Matching a set density within a group of crystals of space group P2/m

Task: find which of 15 crystals of space group P2/m has a density of 9.140 g/cm³ within 0.200 g/cm³, calculating the density with MACE-MPA-0 in MACE for one candidate at a time. Already available for all candidates is the mean atomic mass:

```
candidate   mean atomic mass (u)
PtIr3                        193
Co2PdIrSi8                    53
BaSrAs4O12                    40
HfPtP2Cl2                     84
Ni5Pd                         67
HfGe3O8                       44
AlCuSO                        35
Ge4Te2SeS                     82
Li4CoCuO4                     21
Al5Cu                         33
TaNbS5                        62
Zn4Te2SeS                     78
InAg7O4                       78
ZnCdPb6Se8                   128
In2NiAg                       99
```

In earlier results for crystals of space group P2/m, mean atomic masses and densities mostly rise together, a higher mean atomic mass going with a higher density. This guides the choice.

1. AlCuSO comes first and yields 4.264 g/cm³.
2. The result is too low. Ge4Te2SeS, with the higher mean atomic mass of 82 u, follows and gives 5.651 g/cm³.
3. Too low, hence ZnCdPb6Se8, with mean atomic mass 128 u, which is higher. It gives 7.502 g/cm³.
4. Below the target, so a higher mean atomic mass is needed: PtIr3, at 193 u, gives 21.078 g/cm³.

Result: none found. The results so far and the search rule place the wanted mean atomic mass between 128 u and 193 u, but no untried candidate lies in that range. Closest: ZnCdPb6Se8, with 7.502 g/cm³.